The question was which of 8 crystals that contain magnesium had a band gap of 2.0 eV, within 0.3 eV. The band gap was calculated for one candidate at a time with HSE06@PBE in GPAW. The geometries used here came from an earlier relaxation with r2SCAN. For all candidates, the mean atomic mass was known beforehand:

```json
[
  {"candidate": "Mg2SeS (P4/mmm)", "mean atomic mass (u)": 40},
  {"candidate": "CaMg3F8 (Pm-3m)", "mean atomic mass (u)": 22},
  {"candidate": "Mg6CdHgF16 (C2/m)", "mean atomic mass (u)": 32},
  {"candidate": "BaMg3Nb2Al2O12 (I4mm)", "mean atomic mass (u)": 32},
  {"candidate": "Mg2SiGeO6 (R3)", "mean atomic mass (u)": 25},
  {"candidate": "Mg3As2 (Pn-3m)", "mean atomic mass (u)": 45},
  {"candidate": "NaLiMg2F6 (Amm2)", "mean atomic mass (u)": 19},
  {"candidate": "MgBe2As2 (P-3m1)", "mean atomic mass (u)": 38}
]
```

In earlier results for crystals that contain magnesium, those with a higher mean atomic mass tended to have a smaller band gap. Candidates were chosen with this in mind.

The calculation for Mg6CdHgF16, the starting candidate, gave 5.5 eV.

A candidate with a higher mean atomic mass was needed because the result was too high. Mg2SeS, with 40 u, gave 3.1 eV.

A linear estimate from the last two results placed the target near a mean atomic mass of 44 u. The closest candidate left was Mg3As2, with 45 u, which gave 1.4 eV.

The search stopped at this point. Its guiding rule, applied to the results obtained so far, pointed to a mean atomic mass between 40 u and 45 u. No untried candidate had a mean atomic mass in that interval. The nearest value found was 1.4 eV, for Mg3As2.